We search for the biaxial strain in the (001) plane that brings the volume per atom of ZnSe (zinc blende) to 22.604 Å³ ± 0.030 Å³. All runs use PET-MAD-S 1.6 in UPET. Only the settings -1.5, -0.75, 0, +0.75 and +1.5 % can be used.

First run: 0 %, giving 22.731 Å³.

The value so far is too high. Since stretching a crystal usually gives it more volume, the next setting is -0.75 %. It gives 22.584 Å³.

This value is within the tolerance of the target. The search took two runs in total.